Here the task is to find which biaxial strain in the (001) plane gives Ga2S3 (Cc) an electronic permittivity of 5.55, within 0.01, and r2SCAN+D4 calculations in the unnamed code do the work. The geometries used here come from an earlier relaxation with r2SCAN. Keep in mind, though, that runs are possible at -1.2, 0, +1.2 and +2.4 % and nowhere in between.

The first run is at 0 %, and it comes out at 5.46.

Too low, but one run alone doesn't show the direction, so we try −1.2 % next and get 5.55.

That is within the tolerance of the target, so the search stops here.